The question is at which strain along [100] under uniaxial stress the uniaxial stress of BiSeBr (Pnma) comes to 0.243 GPa to within 0.020 GPa. It is answered by calculations with LDA in CP2K. No setting other than -1.6, -0.8, +0.8 and +1.6 % can be used in the runs.

At +0.8 % the first result is 0.132 GPa. The current result is too low. It is known that more stretching needs more tensile stress, so the search moves to +1.6 %, where the value is 0.238 GPa. With this result inside the tolerance, the search is concluded.